# The biaxial strain in the (0001) plane that gives Ga3InSe4 (P3m1) a chosen minimum direct gap

The search varies the biaxial strain in the (0001) plane until the minimum direct gap of Ga3InSe4 (P3m1) matches 1.101 eV within 0.040 eV, using revPBE+D3(BJ) in the unnamed plane-wave code. The calculations use crystal structures relaxed beforehand with another method, PBE+D3(BJ). Runs are possible at -2, -1, 0, +1 and +2 % only.

A first run at -1 % returns 0.878 eV.
This is below the target. One run does not show which way to move, so a second run follows at -2 %. It gives 1.103 eV.
The value falls within the tolerance of the target, which ends the search.